Among 10 crystals that contain selenium, we seek one whose minimum direct gap is 4.33 eV within 0.10 eV, calculating candidates one by one with HSE06 in PySCF 2.15.1. The geometries used here are those obtained from an earlier relaxation with PBE.

Each candidate's mean atomic mass is known from the outset and appears in the table that follows.

```
candidate             mean atomic mass (u)
K2Se (antifluorite)                   52.4
Pb2SeS (R-3m)                        131.4
PbSe (rock salt)                     143.1
Li2Se (antifluorite)                  31.0
ZnCdSeS (P3m1)                        72.2
Zn2TeSe (P-4m2)                       84.3
Cd3HgSeS3 (P3m1)                      89.1
BaSe (rock salt)                     108.2
Cd4Te2SeS (Pm)                       102.0
Cd2TeSe (P-4m2)                      107.8
```

Which candidate to try is decided with reference to crystals that contain selenium, for which earlier work shows that a higher mean atomic mass is mostly accompanied by a smaller minimum direct gap.

The calculation for PbSe, the first candidate, yields 0.73 eV. The next candidate, K2Se, has a lower mean atomic mass, namely 52.4 u, since the last result was too low. Its value is 2.99 eV. To raise the result, a candidate with a lower mean atomic mass is needed, and Li2Se (31.0 u) is calculated next, giving 4.31 eV. This crystal therefore meets the requirement, and the search is complete.